### Which of the point defects in crystals that contain scandium has the wanted defect formation energy

I wanted one of 12 point defects in crystals that contain scandium with a defect formation energy of 1.40 eV, within 0.20 eV. The candidates were calculated one by one with PBEsol in Quantum ESPRESSO 7.5.

Here is the outward shift of the neighbours for each candidate, taken from earlier calculations:

```
candidate	crystal structure	defect	mean outward shift of neighbours (Å)
Sc2AlN3	C2/m	Al-on-Sc antisite (site 1 of 2), cell of 24 atoms	-0.064
ScAl2N3	Cm	Al-on-Sc antisite (site 2 of 2), cell of 36 atoms	-0.140
ScGaIn2O6	R3	In-on-Sc antisite, cell of 40 atoms	0.045
ScAlIn2O6	R3	Al-on-In antisite (site 2 of 2), cell of 40 atoms	-0.167
Y3Sc2GaN6	P3m1	Sc-on-Y antisite (site 3 of 3), cell of 36 atoms	-0.070
YScInN3	Imm2	In vacancy, cell of 29 atoms	0.138
Sc2GeTe3Se	–	Te vacancy (site 2 of 3), sheet, cell of 27 atoms	-0.052
Sc3GaIn4N8	P3m1	N vacancy (site 7 of 8), cell of 47 atoms	0.084
ScIr2	cubic Laves	Ir-on-Sc antisite, cell of 24 atoms	-0.060
ScGa2InO6	R3	In-on-Sc antisite, cell of 40 atoms	0.043
ScAlInN3	P3m1	In-on-Sc antisite, cell of 24 atoms	0.045
YScAl2N4	P2/m	Y vacancy, cell of 31 atoms	0.039
```

Among point defects in crystals that contain scandium, the earlier data show outward shift of the neighbours and defect formation energy mostly rising together: a larger outward shift of the neighbours usually means a higher defect formation energy. The choice of candidates follows that.

The first candidate is the In-on-Sc antisite in ScGa2InO6, and its defect formation energy comes out at 4.85 eV.

That's too high, so next is a crystal with a smaller outward shift of the neighbours: the Al-on-Sc antisite in Sc2AlN3, at -0.064 Å. It gives 1.51 eV.

This one meets the target of 1.40 eV, so the search ends here after two runs.